Finding the biaxial strain in the plane normal to [001] that gives MgS (rock salt) the wanted volume per atom

Task: find the biaxial strain in the plane normal to [001] at which the volume per atom of MgS (rock salt) reaches 16.50 Å³, within 0.01 Å³. Calculations use r2SCAN in the unnamed code. Runs are possible at -4.72, -4.53, -2.2, 0 and +3.66 % only.

First run, at 0 %: 17.63 Å³.

The last result was too high. The next step follows because stretching a crystal usually gives it more volume. It is -2.2 %, which gives 17.09 Å³.

The last two points, joined by a straight line, hit the target near -4.60 %. Next run: -4.53 %. Result: 16.53 Å³.

A linear estimate puts the target near -4.65 %. The run at -4.72 %, the nearest available, gives 16.48 Å³.

No setting meets the tolerance. The target 16.50 Å³ lies between the results for -4.72 % and -4.53 %, two neighbouring settings. Neither is close enough. The nearest is -4.72 %, with 16.48 Å³. A straight line between the two results reaches the target at about -4.64 %.